One of 10 crystals of space group Fm-3m is to be identified whose band gap comes to 1.60 eV, within 0.09 eV. The candidates are calculated in turn with PBE in FLEUR. The structures used here are those obtained earlier by relaxation with PBEsol. The following table lists the candidates together with the mean atomic mass of each, already known.

```
candidate   mean atomic mass (u)
Cs2AgSbCl6                 70.81
YNbPb2O6                   69.22
Cs3Bi                     151.93
Ba2ScNbO6                  50.85
LaNbPb2O6                  74.22
Rb2LiMoF6                  38.78
KLaHf2O6                   63.10
Ca2ZrSnO6                  38.61
LaMg3                      52.96
ScNbPb2O6                  64.83
```

In earlier results for crystals of space group Fm-3m, the mean atomic mass and the band gap mostly move in opposite directions, a higher mean atomic mass corresponding to a smaller band gap. This trend directs the search. The search begins with Ca2ZrSnO6. Its band gap is 3.88 eV. Since the value is too high, the search moves to a higher mean atomic mass and takes LaNbPb2O6 (74.22 u), which yields 1.66 eV. Since this crystal matches the target of 1.60 eV, the search concludes with it.